Using PET-OMAD-S in UPET, we go through 15 crystals that contain indium one at a time, looking for a bulk modulus of 69.5 GPa within 3.0 GPa. We start from known values. Earlier calculations give the following mean nearest-neighbour distances:

| candidate | mean nearest-neighbour distance (Å) |
|---|---|
| Y3Sc2InSb6 (P3m1) | 2.979 |
| Lu3InN (Pm-3m) | 2.509 |
| InAuBi (half-Heusler) | 2.935 |
| AlIn4Sb4As (R-3m) | 2.899 |
| Y2AlInN4 (P3m1) | 2.084 |
| Rb2NaInF6 (Fm-3m) | 2.300 |
| RbIn3Se2 (P6/mmm) | 3.132 |
| Al2Ga2InAs5 (R3m) | 2.471 |
| InCuAu2Bi (P3m1) | 2.738 |
| CuInS2 (P-4m2) | 2.335 |
| Al2InPt (P-3m1) | 2.571 |
| Ga2InAs2N (P3m1) | 2.258 |
| In3BP4 (P-43m) | 2.223 |
| Al2GaInSb4 (P-42m) | 2.681 |
| Sc7InN8 (C2/m) | 2.209 |

Earlier results give a guide for crystals that contain indium: when the mean nearest-neighbour distance is larger, the bulk modulus is mostly lower. The first candidate, In3BP4, comes out at 80.3 GPa. That is too high, so next we take a crystal with a larger mean nearest-neighbour distance: Rb2NaInF6, whose mean nearest-neighbour distance is 2.300 Å. It gives 39.2 GPa. Going by a straight line through the last two points, a mean nearest-neighbour distance of about 2.243 Å should hit the target. The nearest candidate left is Ga2InAs2N (2.258 Å), giving 72.0 GPa. This is the crystal we were looking for, found after three runs.